Using the unnamed code with PBEsol, I determine which of 12 crystals that contain iodine has a maximum zone-centre phonon frequency without LO shift of 195.60 cm⁻¹, to within 20.00 cm⁻¹, by calculating one candidate after another. From earlier calculations I already have the mean nearest-neighbour distance for every candidate:

| candidate | mean nearest-neighbour distance (Å) |
|---|---|
| KBi4IO6 (P6/mmm) | 2.3520 |
| K3I2Cl (P-3m1) | 3.3366 |
| Na2SiI5Br (I4mm) | 2.7257 |
| AlI3O9 (P6_3) | 1.8403 |
| RbPbI3 (Cmcm) | 3.2819 |
| In4I2BrCl (Cm) | 3.0616 |
| Ba2IClF2 (P4mm) | 2.8682 |
| InPbI3 (Cmcm) | 3.2256 |
| Cs2HfI6 (Fm-3m) | 3.1052 |
| Mg2AsI (P3m1) | 2.6093 |
| SnPI (Cm) | 2.6960 |
| Zn2SbI (P-6m2) | 2.8240 |

Among crystals that contain iodine, a larger mean nearest-neighbour distance has mostly gone with a lower maximum zone-centre phonon frequency without LO shift in earlier results. I let this guide my choice.

For the first candidate, AlI3O9, the result is 797.22 cm⁻¹.

Since the result exceeds the target, I choose In4I2BrCl, with a larger mean nearest-neighbour distance of 3.0616 Å. It yields 114.69 cm⁻¹.

Drawing a straight line through the last two results gives a mean nearest-neighbour distance of about 2.9168 Å for the target. Of those left, Ba2IClF2 is closest, at 2.8682 Å. The result is 274.49 cm⁻¹.

Search closed without a match. From the results so far and the rule that guided the search, the wanted crystal should have a mean nearest-neighbour distance between 2.8682 Å and 3.0616 Å, but none of the untried candidates falls in that range. The closest result was that of Ba2IClF2, at 274.49 cm⁻¹.